A survey of crystals that contain gallium in search of a wanted density

To find a crystal among 9 crystals that contain gallium whose density is 4.4 g/cm³, within 0.1 g/cm³, we run PBE calculations in GPAW 26.7.0 for one candidate at a time. The following table gives the known mean atomic mass for every candidate.

\begin{tabular}{lr}
\hline
candidate & mean atomic mass (u) \\
\hline
GaTe (rock salt) & 98.66 \\
CrGa2B2 (Imm2) & 42.61 \\
Ga2TeSe (P4/mbm) & 86.50 \\
GaAuPdSb (P3m1) & 123.72 \\
GaIn3As4 (Amm2) & 89.23 \\
Al2Ga3As5 (Imm2) & 63.77 \\
AlGa5As4P2 (R3) & 61.44 \\
AlGaSe3 (C2/m) & 66.72 \\
AlGa2Sb3 (P3m1) & 88.62 \\
\hline
\end{tabular}

For crystals that contain gallium, a higher mean atomic mass mostly goes with a higher density, as earlier results show. We use this to choose among the candidates.

For AlGaSe3, the first candidate, the result is 4.8 g/cm³.

The value lies above the target, so the next candidate should have a lower mean atomic mass. We choose AlGa5As4P2 (61.44 u) and obtain 4.4 g/cm³.

The result agrees with 4.4 g/cm³ within the tolerance, so this is the crystal that was sought.